Calculations with HSE06@PBE in GPAW were used to determine at which number of layers the band gap of Ga2TeSe (R3m) comes to 1.7 eV, within 0.1 eV. Before these calculations, all structures were relaxed with r2SCAN+D3(BJ). Runs are available at 1, 2, 3 and 4 layers and at no other settings, which means the setting in question can only be one of these.

The search begins at 3 layers, where the result is 1.3 eV. Being too low, this value calls for a second run to settle the direction, made at 4 layers and giving 1.0 eV. Since the result moved away from the target, the search turns to the other side, at 2 layers, where the value is 1.6 eV. That is close enough to 1.7 eV to fall within the tolerance, and no further runs were needed.